### Mean nearest-neighbour distance of Si5C (P-6m2) as a function of biaxial strain in the (0001) plane

We want the biaxial strain in the (0001) plane at which Si5C (P-6m2) has a mean nearest-neighbour distance of 2.125 Å, to within 0.001 Å. The runs below use r2SCAN in VASP. Only the settings -0.5, 0, +0.5 and +1 % can be used here, so any value in between has to be judged from these runs.

A first calculation at +1 % returns 2.139 Å. The current value is too high, and stretching a crystal usually moves its atoms apart. This points to +0.5 % as the next setting. The run gives 2.135 Å. A straight line through the last two runs reaches the target at about -0.75 %. The nearest available setting is -0.5 %, which gives 2.125 Å. This falls inside the tolerance, so no further runs are needed. In total the search took three runs.